### Mean nearest-neighbour distance of TiAl2CoNi2 (Amm2) as a function of pressure

The aim is the pressure giving TiAl2CoNi2 (Amm2) a mean nearest-neighbour distance of 2.4103 Å, within 0.0020 Å, found by PET-OMat-S calculations in UPET. Values exist only at 0, 4, 8 and 12 GPa, with no intermediate settings.

Run one, at 0 GPa, gives 2.4436 Å. It is known that pressure usually brings the atoms closer together. As the value obtained so far is too high, 4 GPa is chosen next and yields 2.4265 Å.

By a straight line through the two latest runs, the target lies at about 7.8 GPa, so 8 GPa is next, giving 2.4110 Å. The result matches the target of 2.4103 Å within the tolerance, so the search ends after three runs.